We search 13 crystals of three elements for a transverse speed of sound of 1.231 km/s, with a tolerance of 0.100 km/s, calculating one candidate at a time with PET-OMat-S in UPET.

For each candidate the mean nearest-neighbour distance is known from earlier work, and the values are shown below.

| candidate | structure | mean nearest-neighbour distance (Å) |
|---|---|---|
| AlNi2As | Pmn2_1 | 2.37 |
| RbPbBr3 | cubic perovskite | 3.24 |
| NiPdB2 | Pmn2_1 | 1.97 |
| CdNiTe2 | Cm | 2.59 |
| Zr3BiN | Cmcm | 2.44 |
| Pb2SeS | R-3m | 3.04 |
| LaVMo2 | P2/m | 2.61 |
| Sn5Te4S | I4/mmm | 3.06 |
| La3ZnTl2 | P-3m1 | 3.35 |
| AlWC2 | P-6m2 | 2.03 |
| Mn4BC | Pbcm | 2.09 |
| Ti2PN | P4/mmm | 2.33 |
| HfCrN2 | P4/mmm | 2.18 |

In earlier results for crystals of three elements, crystals with a larger mean nearest-neighbour distance have usually had a lower transverse speed of sound. The search makes use of this trend. Our first candidate, AlNi2As, gives 2.467 km/s. This is too high, so the next candidate should have a larger mean nearest-neighbour distance: Pb2SeS, with 3.04 Å. It gives 1.783 km/s. To bring the value down, we pick a crystal with a larger mean nearest-neighbour distance: RbPbBr3, at 3.24 Å. This gives 1.347 km/s. The last two results, joined by a straight line, point to a mean nearest-neighbour distance near 3.29 Å. We therefore try La3ZnTl2 (3.35 Å), the nearest remaining candidate, and obtain 1.201 km/s. As this falls within the tolerance, the search ends with this crystal, after four runs in total.